### A search among crystals that contain tin for a prescribed quasiparticle mass enhancement

Which of 11 crystals that contain tin has a quasiparticle mass enhancement of 1.36, within 0.02? To answer this, the quasiparticle mass enhancement is calculated candidate by candidate at the PBEsol+DMFT level using w2dynamics 1.1.5 on the bands of Quantum ESPRESSO 7.5. The geometries used here were obtained from earlier relaxations with r2SCAN. The calculations assume a paramagnet at 600 K.

Previously computed values of the maximum lasting d-shell moment are collected for all candidates in the following table.

| candidate | max. lasting moment of a d shell (μB) |
|---|---|
| NiCuPd2Sn4 (C2/m) | 0.1 |
| NiSn (CsCl type) | 0.0 |
| FeRu5Sn6 (C2/m) | 2.6 |
| CoSn (NiAs type) | 0.3 |
| CuPd2Sn (Heusler) | 0.0 |
| InNi4Sn2Sb (I4/mmm) | 0.1 |
| NiSn (NiAs type) | 0.0 |
| CoCuSn4 (P4/mmm) | 0.2 |
| CuAuPdSn2 (P3m1) | 0.0 |
| Ni3CuSn2 (P6/mmm) | 0.1 |
| RhSn (P2_13) | 0.0 |

In the case of crystals that contain tin, earlier work shows that a larger maximum lasting d-shell moment is largely associated with a larger quasiparticle mass enhancement, and the search is steered accordingly.

1. CuPd2Sn is calculated first and gives 1.01.
2. The result is below the target, so CoSn, with a larger maximum lasting d-shell moment of 0.3 μB, is calculated next and gives 1.50.
3. The last two results, joined by a straight line, point to a maximum lasting d-shell moment of about 0.2 μB. Among the candidates left, CoCuSn4 is nearest, with 0.2 μB, and gives 1.22.

The search concludes without identifying a suitable crystal. The data gathered so far, together with the search criterion, place the required maximum lasting d-shell moment in the range 0.2 μB to 0.3 μB, yet no candidate still awaiting calculation lies in this range. The nearest value, 1.50, belongs to CoSn.